Finding the biaxial strain in the (100) plane that gives Na2NiO2 (Immm) a set volume per atom

At which biaxial strain in the (100) plane does the volume per atom of Na2NiO2 (Immm) come to 11.91 Å³, within 0.02 Å³? We find out with PBEsol in VASP 6.6.1. The runs exist for -1.5, -1, -0.5 and 0 %, and for no other settings.

We start at 0 %. The result is 12.18 Å³. Physics points the way here: stretching a crystal usually gives it more volume. With the value too high, we pick -1 %. The result is 11.97 Å³. We draw a straight line through the last two results. It hits the target near -1.29 %. We run at -1.5 %, the closest setting, and get 11.87 Å³. We find no suitable setting. The target of 11.91 Å³ falls between the results for the neighbouring settings -1.5 % and -1 %. Both lie outside the tolerance. Of the two, -1.5 % comes closest with 11.87 Å³. Interpolating in a straight line, we estimate the target at about -1.30 %.